**GaAs (zinc blende): setting the minimum direct gap by strain along [111] under uniaxial stress**

For GaAs (zinc blende), the question is which strain along [111] under uniaxial stress gives a minimum direct gap of 0.755 eV, to within 0.020 eV. It is answered with MS2 calculations in GPAW. The available settings are limited to 0, +1.2, +2.4 and +3.6 %.

At +2.4 %, the first result is 0.637 eV. The value is too low. With only one run the direction is unknown, so a second run follows at 0 %, giving 0.849 eV. A linear estimate from the last two runs puts the target near +1.1 %. The closest setting available, +1.2 %, gives 0.748 eV. This is within the tolerance, so the search ends.